# Finding a crystal with a given band gap among crystals that contain germanium

We have 13 crystals that contain germanium. We want one with a band gap of 3.315 eV, give or take 0.100 eV. Each candidate is calculated separately with LDA in Quantum ESPRESSO 7.5. Before these calculations, the structures were relaxed. The method used for that step was r2SCAN. Here are the candidates with their mean atomic mass. These values are known in advance.

<table>
<tr><th>candidate</th><th>structure</th><th>mean atomic mass (u)</th></tr>
<tr><td>CoSiGe</td><td>P4/mmm</td><td>53.2</td></tr>
<tr><td>GeSnTeSe</td><td>R3m</td><td>99.5</td></tr>
<tr><td>Si3Ge3N8</td><td>Pm</td><td>29.6</td></tr>
<tr><td>Li4SiGeS6</td><td>P1</td><td>26.7</td></tr>
<tr><td>HfGeO4</td><td>P-4m2</td><td>52.5</td></tr>
<tr><td>ZnIn2GeO6</td><td>P4/mmm</td><td>46.4</td></tr>
<tr><td>HfSiGe2O8</td><td>Immm</td><td>40.0</td></tr>
<tr><td>Ge3Sb2Te3Se3</td><td>Cm</td><td>98.3</td></tr>
<tr><td>IrGe</td><td>Pnma</td><td>132.4</td></tr>
<tr><td>NiPd3Pt2Ge3</td><td>Pm</td><td>109.6</td></tr>
<tr><td>NaGeI3</td><td>R3m</td><td>95.3</td></tr>
<tr><td>SiGe</td><td>P-6m2</td><td>50.4</td></tr>
<tr><td>Ni4Pt3SiGe3</td><td>P3m1</td><td>96.9</td></tr>
</table>

For crystals that contain germanium, a higher mean atomic mass mostly goes with a smaller band gap. Earlier results show this. It helps us pick the next candidate.

First we calculate GeSnTeSe. The result is 0.352 eV. The value lies below the target. The next candidate should have a lower mean atomic mass. Si3Ge3N8 has 29.6 u, and it gives 3.339 eV. This crystal fits. The search is over.